At which pressure does the lattice parameter a of BaSrTi2O6 (Fm-3m) reach 7.97 Å, within 0.01 Å? We answer this with PBE calculations in Quantum ESPRESSO. We can only run the calculations at 0, 2.5, 5 and 7.5 GPa.

First setting: 2.5 GPa. Result: 7.93 Å. The current value is too low. From physics, pressure usually shortens the lattice parameters. That points us to 0 GPa, and the run gives 7.97 Å. That is within the tolerance, and the search ends after two runs.